Problem: which of 15 crystals of three elements has a transverse speed of sound of 2.461 km/s, within 0.090 km/s? The transverse speed of sound is calculated for one candidate at a time with PBE in VASP. For each candidate, the volume per atom from earlier calculations is listed here.

| candidate | structure | volume per atom (Å³) |
|---|---|---|
| MgCdSe2 | R3m | 28.347 |
| Al2NiCu | P4/mmm | 12.682 |
| SnTeO4 | Cmmm | 13.756 |
| NaAgTe | P4/nmm | 26.237 |
| Al2CoRu | Heusler | 12.636 |
| ScRh3B | Pm-3m | 13.978 |
| Lu2CdS4 | spinel | 24.507 |
| InAlN2 | P4/nmm | 10.985 |
| CoNiW2 | Pmmm | 13.285 |
| GaIn3O6 | R-3 | 12.972 |
| MoSiAs | P4/nmm | 15.577 |
| Cd2TeS | R3m | 30.950 |
| Ga3As2N | P3m1 | 19.632 |
| Sn2SeS | R-3m | 26.400 |
| Y3GaN4 | P-43m | 16.622 |

Here we rely on earlier results for crystals of three elements, in which a larger volume per atom mostly goes together with a lower transverse speed of sound.

We begin with Cd2TeS and obtain 1.661 km/s. As the value falls short of the target, the next candidate should have a smaller volume per atom. This is Lu2CdS4, at 24.507 Å³, which gives 2.079 km/s. From a linear estimate, the target corresponds to a volume per atom near 18.619 Å³. The closest remaining crystal is Ga3As2N, at 19.632 Å³, and its result is 2.558 km/s. In this exercise the search finds no crystal. The results so far, read with the guiding rule, narrow the volume per atom of the wanted crystal to the range from 19.632 Å³ to 24.507 Å³. No untried candidate has a value in that range. The best result, 2.558 km/s, belongs to Ga3As2N.